Among 13 crystals of space group I4_1md, one is to be found whose volume per atom equals 29.42 Å³ within a tolerance of 0.80 Å³. The candidates are calculated one after another, with PBE in GPAW.

The mean atomic mass of each candidate is already known and is listed below.

| candidate | mean atomic mass (u) |
|---|---|
| GePbO4 | 57 |
| SnSiO4 | 35 |
| TiSiO4 | 23 |
| NbNO | 41 |
| WP | 107 |
| TaAs | 128 |
| NbP | 62 |
| Ba2Te3 | 131 |
| VSnO4 | 39 |
| NbBi | 151 |
| HfSnO4 | 60 |
| TaP | 106 |
| TaN | 97 |

Earlier results for crystals of space group I4_1md show a tendency for a higher mean atomic mass to go with a larger volume per atom, and this tendency guides the search.

1. The first candidate is TiSiO4, and its volume per atom is found to be 9.40 Å³.
2. This is too low, so a crystal with a higher mean atomic mass is taken next: WP, whose mean atomic mass is 107 u. It gives 14.69 Å³.
3. The value lies below the target. A candidate with a higher mean atomic mass is therefore needed, and Ba2Te3, with 131 u, is calculated, giving 39.61 Å³.
4. A straight-line estimate gives a mean atomic mass of approximately 121 u for the target. Of the candidates left, TaAs lies nearest, at 128 u, and a value of 17.64 Å³ is found.

On the basis of the results obtained and the rule used to guide the search, the required crystal is expected to have a mean atomic mass between 128 u and 131 u. None of the candidates not yet calculated falls within this interval. The closest value found is that of Ba2Te3, 39.61 Å³, and the search is therefore ended after four runs.